The task is to find the share of F replaced by Cl at which the formation energy of CaF2 (Pnma) reaches -3.04 eV/atom, to within 0.07 eV/atom. Calculations with r2SCAN in the unnamed plane-wave code are used to answer it. Runs are limited to 0, 12.5, 62.5, 75 and 100 %, and no intermediate settings are available.

A first calculation at 100 % yields -2.69 eV/atom. Because the first setting was at the edge of the range and its value was too high, the remaining settings all lie in one direction. 62.5 % follows and returns -3.23 eV/atom. A straight line through the last two runs reaches the target at about 76 %. The nearest available setting is 75 %, which gives -3.05 eV/atom. This is within tolerance of the target, so the search ends after three runs.